Among 12 crystals of three elements, a crystal with a minimum direct gap of 3.51 eV, within 0.08 eV, is sought. Candidates are calculated one after the other with LDA in SIESTA 5.4.2.

For each candidate, the formation energy has been determined in earlier calculations. These values are collected in the table below.

```
candidate	formation energy (eV/atom)
Mg2Zn3O5 (R3m)	-2.24
Sc4InN5 (Immm)	-2.08
MgSn3O4 (P4mm)	-1.84
SnSiO4 (I4_1md)	-2.47
Si3SnO8 (C2)	-2.62
ZrHf2S6 (C2/m)	-1.79
Ga3InTe4 (P3m1)	-0.28
ZrPtSe4 (P2_1/m)	-0.85
AlIn4P5 (R3m)	-0.27
AlIn4N5 (R3m)	-0.57
BaCd2P2 (P-3m1)	-0.64
GeSnO2 (P4/nmm)	-1.43
```

Earlier results for crystals of three elements show that those with a higher formation energy mostly have a smaller minimum direct gap. This trend is used to guide the choice of candidates.

1. A first calculation was made for SnSiO4, giving 2.23 eV.
2. The value is too low. The search moves to a lower formation energy. For Si3SnO8, with -2.62 eV/atom, the result is 3.50 eV.

A value of 3.50 eV, obtained for Si3SnO8, meets the target of 3.51 eV, so no further candidates were calculated after two runs.